# Zr2HfTi3N6 (C2/m): mean nearest-neighbour distance as a function of biaxial strain in the (001) plane

Calculations with PET-OMat-S, performed in UPET 0.3.1, were used to establish at which biaxial strain in the (001) plane the mean nearest-neighbour distance of Zr2HfTi3N6 (C2/m) came to 2.1825 Å within a tolerance of 0.0010 Å. No settings other than -1.5, -1, -0.5 and 0 % could be used for the runs.

The search began at -0.5 %, where the result was 2.1879 Å. The current value was too high, and because stretching a crystal usually moves its atoms apart, the search turned to the side this implied. At -1.5 % the result was 2.1740 Å. From a linear estimate based on the last two runs, the target was expected at about -0.89 %. The next run, at -1 %, gave 2.1818 Å. The value was within the tolerance, so the search concluded after three runs.